For Nb3Sb (Pm-3n), which strain along [001] under uniaxial stress gives a density of 9.064 g/cm³? Within 0.010 g/cm³ is close enough. Calculations with PET-MAD-S 1.6 in UPET will tell. Bear in mind that the runs are limited to -3.6, -2.4, -1.2 and 0 %.

We start at 0 %. The result is 8.982 g/cm³. So far the value is too low. Since stretching a crystal usually lowers its density, the search moves to -1.2 %. The result is 9.039 g/cm³. That step went the right way but not far enough. We go further, to -2.4 %. This gives 9.097 g/cm³. The search ends without a match. Results for the neighbouring settings -2.4 % and -1.2 % bracket 9.064 g/cm³, but neither is close enough. We keep -1.2 %, which gives 9.039 g/cm³. A straight line between them meets the target near -1.7 %.